The question here is at which strain along [0001] under uniaxial stress the band gap of TiSiC2 (R3m) reaches 1.76 eV, within 0.01 eV. Calculations with TASK in GPAW 26.7.0 are used to answer it. The crystal structures had been relaxed beforehand with PBE. Only the settings -2, -1, 0, +1 and +2 % were available for the runs.

First, 0 % is tried, giving 1.86 eV. The value is too high. Which way to move is not yet known from one run, so +1 % is tried next and gives 1.84 eV.

Moving on in the same direction, the next run is at +2 % and gives 1.76 eV. Since this result is close enough to the target of 1.76 eV, the search ends.